Locating a wanted substitution energy among gold-doped crystals

To find a substitution energy of 0.6 eV, within 0.1 eV, among 10 gold-doped crystals, we evaluate the candidates one at a time with MACE-MPA-0 in MACE.

Earlier calculations supply the distance to the site's neighbours for all candidates, and the table below lists them.

| candidate | crystal structure | defect | mean distance to neighbours (Å) |
|---|---|---|---|
| AgPd2Sn | P4/mmm | Au-doped, cell of 32 atoms | 2.902 |
| MgCdSiSnO6 | R3 | Au-doped, cell of 40 atoms | 2.382 |
| Ga2Pt | antifluorite | Au-doped, cell of 24 atoms | 2.677 |
| Pt2Si3 | P6_3/mmc | Au-doped, cell of 40 atoms | 2.602 |
| InCuSe2 | I-42d | Au-doped, cell of 32 atoms | 2.615 |
| PbIF | – | Au-doped, sheet, cell of 24 atoms | 2.890 |
| Pt | hcp | Au-doped, cell of 36 atoms | 2.840 |
| CoSi2 | fluorite | Au-doped, cell of 24 atoms | 2.545 |
| Cu3Pd | Cu3Au type | Au-doped, cell of 32 atoms | 2.661 |
| YRh2Si2 | I4/mmm | Au-doped, cell of 25 atoms | 2.531 |

The choice follows a trend from earlier results for gold-doped crystals: those with a larger distance to the site's neighbours mostly have a lower substitution energy.

First in line is Au-doped PbIF, with a calculated substitution energy of 1.9 eV.

That is too high, so the next candidate has a larger distance to the site's neighbours: Au-doped AgPd2Sn, at 2.902 Å. It gives 0.6 eV.

The search therefore ends with this crystal, after two runs.